At which pressure does the density of Ag (fcc) reach 11.163 g/cm³, within 0.020 g/cm³? Calculations with AM05 in VASP answer this. The settings open to calculation are 0, 1.5, 3 and 4.5 GPa, and no others.

Starting at 0 GPa gives 10.764 g/cm³.

The current value is too low. It is known that pressure raises the density. The next setting is therefore 3 GPa, giving 11.031 g/cm³.

A linear estimate through the last two results gives about 4.5 GPa. Nearest available is 4.5 GPa: 11.157 g/cm³.

This meets the target within the tolerance. The search ends after three runs.